The aim is to find, among 11 crystals that contain tellurium, a crystal whose band gap equals 0.7 eV to within 0.1 eV. Candidates are evaluated successively by HSE06+D3(BJ) calculations with VASP. Prior to these calculations, all structures had been relaxed using LDA. The candidates and their known mean atomic mass are listed as follows.

<table>
<tr><th>candidate</th><th>mean atomic mass (u)</th></tr>
<tr><td>Cd2TeS (P3m1)</td><td>96.12</td></tr>
<tr><td>Cd4Te3Se (P-43m)</td><td>113.93</td></tr>
<tr><td>Zn4Te3Se (P-43m)</td><td>90.41</td></tr>
<tr><td>Zn2TeS (P3m1)</td><td>72.60</td></tr>
<tr><td>Pb4Te3Se (P-43m)</td><td>161.32</td></tr>
<tr><td>Cd2Hg2Te2SeS (Pmm2)</td><td>124.03</td></tr>
<tr><td>Ca2TeS (P-6m2)</td><td>59.95</td></tr>
<tr><td>Cd2TeSe (P3m1)</td><td>107.85</td></tr>
<tr><td>Mg2Hg2Te2SeS (Pmm2)</td><td>102.00</td></tr>
<tr><td>Mg4Te3Se (P-43m)</td><td>69.87</td></tr>
<tr><td>Mg2TeS (P3m1)</td><td>52.07</td></tr>
</table>

Among crystals that contain tellurium, previous calculations indicate that a higher mean atomic mass generally accompanies a smaller band gap, and the selection is made accordingly. Calculation of the band gap of Mg4Te3Se, the first candidate, gives 3.0 eV. This result is too high, so a crystal with a higher mean atomic mass is chosen next: Pb4Te3Se, with a mean atomic mass of 161.32 u. It gives 0.7 eV. This identifies the crystal sought, and no further candidates need to be examined.